# Worked exercise: searching crystals of space group R3m for a given maximum zone-centre phonon frequency without LO shift

Our target is a maximum zone-centre phonon frequency without LO shift of 447.9 cm⁻¹, with a tolerance of 20.0 cm⁻¹. The candidates are 10 crystals of space group R3m. We compute their maximum zone-centre phonon frequencies without LO shift one by one with LDA in VASP. The table lists the volume per atom of each candidate. These values come from earlier calculations.

\begin{tabular}{lr}
\hline
candidate & volume per atom (Å³) \\
\hline
ZnHgS2 & 21.576 \\
ZrHfNi2Sn2 & 18.022 \\
Si9Ge & 20.022 \\
Al2PN & 14.682 \\
ZnSiN2 & 10.224 \\
In2TeSe & 30.776 \\
ZnGeN2 & 11.221 \\
Al2TeSe & 26.902 \\
Mg2AsBr & 27.293 \\
ZnSnN2 & 13.171 \\
\hline
\end{tabular}

Earlier results give us a guide for crystals of space group R3m. In them, the volume per atom and the maximum zone-centre phonon frequency without LO shift mostly move in opposite directions. So a larger volume per atom points to a lower maximum zone-centre phonon frequency without LO shift. A first calculation for In2TeSe yields a maximum zone-centre phonon frequency without LO shift of 212.0 cm⁻¹. That value is too low. A smaller volume per atom should help, so we try Al2TeSe (26.902 Å³). The result is 441.6 cm⁻¹. The value matches the target within the tolerance. This crystal is the one sought, found after two runs.